### Setting the Poisson's ratio of SiGe (zinc blende) by pressure

For SiGe (zinc blende), I searched for the pressure that gives a Poisson's ratio of 0.280, within 0.003. The runs used PET-OMAD-S in UPET 0.3.1. The settings available to me are 0, 1.5, 3, 4.5 and 6 GPa, and nothing in between.

The first run, at 1.5 GPa, gives 0.265.

That is too low. One run doesn't show which way to go, so I made a second one at 3 GPa. It gives 0.279. That is within the tolerance, so the search stops here.